Calculations with PBEsol in VASP 6.6.1 were used to find the pressure giving In4As2PN (P-42m) a lattice parameter c of 5.719 Å, within 0.003 Å. No runs were possible between or beyond the listed settings, which were 0, 0.5, 1 and 2 GPa.

A first run at 0 GPa gave 5.769 Å. So far the value had been too high. It is known that pressure usually shortens the lattice parameters. On that basis 0.5 GPa was chosen next, and it gave 5.755 Å. From the last two runs, a linear estimate pointed to about 1.79 GPa. At 2 GPa, the nearest setting available, the result was 5.717 Å. That met the target of 5.719 Å within the tolerance, so the search stopped.